Which of these 10 crystals of space group P4/mmm reaches a linear thermal expansion coefficient at 300 K of 6 ×10⁻⁶/K, within 1 ×10⁻⁶/K? We find out by running PBEsol in VASP on one candidate after another. We start from known values. Earlier calculations give the following bulk moduli:

\begin{tabular}{lr}
\hline
candidate & bulk modulus (GPa) \\
\hline
Ti2BeRu & 178.90 \\
CuPt & 225.73 \\
Al3Cu2Ru & 155.46 \\
AuPt & 227.65 \\
Al3Ag & 92.93 \\
Ti2CN & 285.70 \\
LiCu & 61.38 \\
ZrTiN2 & 276.68 \\
AgPt & 191.99 \\
SrCa & 14.71 \\
\hline
\end{tabular}

Earlier results give a guide for crystals of space group P4/mmm: when the bulk modulus is higher, the linear thermal expansion coefficient at 300 K is mostly smaller. We begin with Ti2BeRu, which gives 8 ×10⁻⁶/K. Too high, so we move to a higher bulk modulus and try CuPt (225.73 GPa), which gives 10 ×10⁻⁶/K. Contrary to the tendency, the result for CuPt moves away from the target. Other factors besides the bulk modulus matter, and we go on. Since the result is above the target, we pick Ti2CN, with a higher bulk modulus of 285.70 GPa. Result: 6 ×10⁻⁶/K. So this is the crystal we wanted, and the search ends here.